How the thickness of a film with (100) faces sets the band gap of ZrO2 (P4_2/nmc)

We set out to find which thickness of a film with (100) faces gives ZrO2 (P4_2/nmc) a band gap of 3.32 eV, within 0.04 eV, by calculating with PBE in SIESTA. The choice is limited, as the calculations can be carried out only at 5.4, 9.1, 12.7 and 16.3 Å.

Starting at 9.1 Å, we obtain 2.82 eV. The result lies below the target. To learn which way to move, we need a second point, so the next run is at 5.4 Å. It comes out at 2.54 eV. Since the result moved the wrong way, 12.7 Å, on the opposite side, comes next, with 3.21 eV. The change was in the right direction, though too small. Pushing on to 16.3 Å gives 3.34 eV. Close enough to the target of 3.32 eV, that result ends the search.